For TiSiC2 (P6_3mc), the question was at which biaxial strain in the (0001) plane its band gap would equal 0.61 eV, within 0.02 eV. It was answered with PBEsol calculations run in VASP. The calculations could be set up only at the following settings: -3, -2, -1 and 0 %.

A first run was made at 0 %, giving 0.99 eV.

Because the first run had already used an extreme setting and its value was too high, the search could only move in one direction. The next run used -1 %, which gave 0.89 eV.

A straight line through the last two runs reached the target at about -3.8 %. The nearest available setting was -3 %, which gave 0.62 eV.

Since this lay within the tolerance, the search was complete.